The task: find the biaxial strain in the (100) plane at which Al2Ni9Ge (P4/mmm) has a volume per atom of 10.978 Å³, within 0.008 Å³. We calculate with PBEsol in the unnamed plane-wave code. We restrict the search to 0, +0.75, +1.5 and +2.25 %, since these are the only settings at which a run is possible.

The first run, at 0 %, gives 10.916 Å³. The last value is too low, and stretching a crystal usually gives it more volume. So we step to +0.75 %, where the calculation returns 10.979 Å³. This result meets the target within the tolerance, and the search ends.